Let us find, among 12 sheets that contain sulfur, one whose electron affinity is 4.299 eV within 0.070 eV. We calculate the candidates one by one with LDA in GPAW 26.7.0. Keep in mind that the geometries come from an earlier relaxation with PBE. For each candidate, the band gap is known from earlier calculations and is shown in the table.

| candidate | band gap (eV) |
|---|---|
| SiGeSn2Se2S6 | 0.5 |
| ZrHfTiS6 | 0.6 |
| WMoSe2S2 | 1.5 |
| SiGeSn2S8 | 0.6 |
| NbReS4 | 1.2 |
| Sc2Sb2Te3SeS2 | 0.7 |
| NbReWS6 | 1.3 |
| Nb2WMoS8 | 0.0 |
| InBiS3 | 1.6 |
| Bi6Te6SeS2 | 0.8 |
| Hf4Se5S3 | 0.5 |
| GaS | 2.2 |

Among sheets that contain sulfur, a larger band gap has mostly gone with a smaller electron affinity in earlier results, which tells us where to look.

First up is Sc2Sb2Te3SeS2, with a result of 4.946 eV. That's above the target. Next is NbReWS6, whose band gap is larger at 1.3 eV, and it gives 4.719 eV. Too high a result points to a larger band gap, and WMoSe2S2, at 1.5 eV, is calculated next, yielding 4.268 eV. That matches the target of 4.299 eV, so the search ends with this crystal.